# A search for a given maximum zone-centre phonon frequency without LO shift among crystals of space group Cc

Task: among 8 crystals of space group Cc, find one with a maximum zone-centre phonon frequency without LO shift of 1024.8 cm⁻¹, within 30.0 cm⁻¹. Each candidate is calculated separately with r2SCAN in the unnamed plane-wave code.

For each candidate, the volume per atom was obtained in earlier calculations. The values are collected here.

```
candidate,volume per atom (Å³)
Ca2MgTe3,40.52
Ca2MgSe3,31.98
ZnCd2Se3,26.63
TiGeN2O,15.37
Ca2MgS3,27.95
Ge2SiN4,10.67
Ga2S3,21.97
GaCuSiO4,11.26
```

In earlier results for crystals of space group Cc, crystals with a larger volume per atom mostly show a lower maximum zone-centre phonon frequency without LO shift. That is the rule used here to select candidates. First, Ca2MgTe3 is calculated, giving 242.4 cm⁻¹. With the value below the target, GaCuSiO4 is chosen for its smaller volume per atom of 11.26 Å³. It yields 1005.9 cm⁻¹. At 1005.9 cm⁻¹, GaCuSiO4 meets the target, and the search ends after two runs.